## Finding a target band gap among films with (101) faces

This search covers 8 films with (101) faces. The target is a band gap of 2.589 eV, within 0.200 eV. We run r2SCAN+D3(BJ) in the unnamed code for one candidate at a time.

Earlier calculations give the mean nearest-neighbour distance of each candidate. The table lists them.

```
candidate,crystal structure,film,mean nearest-neighbour distance (Å)
SiO2(101),rutile,9.0 Å,1.6770
BeO(101),P4_2/mnm,9.3 Å,1.5582
NbRh(101),P4/mmm,9.1 Å,2.6817
Cu2PS4(101),I-42m,13.8 Å,2.1000
Zr5S2O8(101),–,"15 Å, S at the surface",2.1642
SnO2(101),rutile,10.8 Å,2.0218
ZrO2(101),–,"15 Å, O at the surface",2.0716
Zr5Se2O8(101),–,"15 Å, Se at the surface",2.1830
```

Among films with (101) faces, the band gap is mostly smaller where the mean nearest-neighbour distance is larger. This is known from earlier results. We choose candidates with it in mind. Candidate 1 is BeO(101). We get a band gap of 6.246 eV. Too high. We move to a larger mean nearest-neighbour distance and choose ZrO2(101), whose mean nearest-neighbour distance is 2.0716 Å. The result is 4.182 eV. The result is too high. Next comes a crystal with a larger mean nearest-neighbour distance. We take Zr5Se2O8(101) (2.1830 Å) and get 1.641 eV. From the last two points, a straight line suggests a mean nearest-neighbour distance near 2.1414 Å. We take Zr5S2O8(101), which has 2.1642 Å. The result is 2.580 eV. The result for Zr5S2O8(101) is 2.580 eV. This is within the tolerance, so the search ends after four runs.